To find which of 13 crystals of space group Cm that contain sulfur has a band gap of 1.74 eV within 0.07 eV, calculations with LAK in VASP were carried out candidate by candidate. Before the present calculations, all structures had been relaxed using r2SCAN.

The mean atomic mass of each candidate is already known and is listed below.

| candidate | mean atomic mass (u) |
|---|---|
| PbSb2S3O3 | 66.10 |
| BiSbTe2S | 123.60 |
| Hf2Sn2TeS7 | 78.87 |
| Cd4TeSeS2 | 90.04 |
| Cd4TeS3 | 84.18 |
| Al2Se2S | 48.79 |
| Hg5PbSe3S3 | 128.60 |
| ScAl2InS6 | 40.61 |
| Zn5PbSe3S3 | 72.27 |
| Sn2Pb3Se4S | 120.70 |
| HfPt2TeSe3S2 | 110.81 |
| Cd5PbSe3S3 | 91.86 |
| ZnCd5Se5S | 87.86 |

Earlier results for crystals of space group Cm that contain sulfur show that those with a higher mean atomic mass mostly have a smaller band gap. This relation was used to guide the choice of candidates.

First, Hf2Sn2TeS7 was calculated, yielding a band gap of 0.39 eV. A crystal with a lower mean atomic mass was needed after this low value, and ScAl2InS6, at 40.61 u, was calculated, giving 2.07 eV. The two most recent results, joined by a straight line, point to a mean atomic mass of roughly 48.13 u. Al2Se2S, with 48.79 u, is the nearest remaining candidate, and its calculation gave 2.10 eV. The calculation for Al2Se2S contradicted the rule of thumb by moving away from the target. Other factors besides the mean atomic mass are therefore involved, and the search was continued. As the value exceeded the target, PbSb2S3O3, whose mean atomic mass is higher at 66.10 u, was calculated next and gave 2.54 eV. For PbSb2S3O3, the value departed from the target, showing that the mean atomic mass is not all that matters. The search went on. A crystal with a higher mean atomic mass was needed after this high value, and Zn5PbSe3S3, at 72.27 u, was calculated, giving 1.76 eV. This crystal is thus the one that was looked for, and no further candidates were calculated.